To find which of 11 crystals of space group Pn-3m came to a formation energy of 0.2252 eV/atom, within 0.0500 eV/atom, candidates were calculated singly in GPAW 26.7.0 with PBE. Values of volume per atom from earlier calculations were available for all candidates and are given below.

| candidate | volume per atom (Å³) |
|---|---|
| Cd3Bi2 | 34.71 |
| Ag2O | 18.58 |
| In2S | 46.60 |
| Ag2S | 26.88 |
| In2O | 22.37 |
| Hg3Bi2 | 36.02 |
| KNa3O2 | 16.91 |
| Au2S | 25.69 |
| Zn3Bi2 | 28.54 |
| Cu2S | 20.55 |
| Zr2HO3 | 10.95 |

For crystals of space group Pn-3m, earlier results indicated that the formation energy was mostly higher where the volume per atom was larger. This rule guided the search.

1. The search began with Zr2HO3, which gave -2.4954 eV/atom.
2. The result was too low, so a crystal with a larger volume per atom was taken next: In2S, whose volume per atom is 46.60 Å³. It gave 0.3269 eV/atom.
3. A candidate with a smaller volume per atom was needed because the result was too high. Cd3Bi2, with 34.71 Å³, gave 0.1604 eV/atom.
4. From the last two results, a straight line gave a volume per atom of about 39.34 Å³ for the target. Hg3Bi2, at 36.02 Å³, was the nearest remaining crystal and gave 0.2107 eV/atom.

With this result the crystal sought was found, and no further candidates were calculated.